Here we search among 13 crystals of three elements for a crystal with a formation energy of -2.6241 eV/atom, give or take 0.1000 eV/atom. Each candidate is calculated separately with r2SCAN in the unnamed code. We already know the mean atomic mass for all candidates, and it is listed below.

```
candidate	structure	mean atomic mass (u)
Sr3VO4	Pm-3m	47.2
Sr3Zr2O7	I4/mmm	46.4
AlNi2Cu	P3m1	52.0
KAsO2	R-3m	36.5
Ta2Al5Ag	P4/mmm	75.6
InCu4Sn	F-43m	81.3
HfTaSi	P4/nmm	129.2
NaAuSe	P6_3/mmc	99.6
HfNb2N3	C2/m	67.7
LiAgCl2	Pmn2_1	46.4
Ge3SnO8	Immm	38.7
HfCdN2	P3m1	79.7
LiNb2O5	Pmmn	34.1
```

For crystals of three elements, earlier results suggest that a higher mean atomic mass usually goes together with a higher formation energy. This gives us a useful hint about which candidate to try next.

We begin with HfCdN2, whose formation energy comes out as -0.9658 eV/atom. To bring the value down toward the target, we pick a crystal with a lower mean atomic mass, namely KAsO2 with 36.5 u. It yields -1.0425 eV/atom. This is too high, so we next try a crystal with a lower mean atomic mass: LiNb2O5, whose mean atomic mass is 34.1 u. It gives -2.6880 eV/atom. Since this result falls within the tolerance, we have found the crystal that matches -2.6241 eV/atom, after three runs.